## Finding the biaxial strain in the (010) plane that gives RhRu (P2/m) a chosen mean nearest-neighbour distance

At which biaxial strain in the (010) plane does the mean nearest-neighbour distance of RhRu (P2/m) reach 2.658 Å, within 0.002 Å? We answer this with PBE calculations in Quantum ESPRESSO. The calculations cover only the settings 0, +0.75, +1.5 and +2.25 %.

The search opens with a run at 0 %. It yields 2.633 Å. So far the value is too low. Given that stretching a crystal usually moves its atoms apart, the search turns to +1.5 %, where the calculation yields 2.657 Å. The result is close enough to the target of 2.658 Å, so no further run is needed.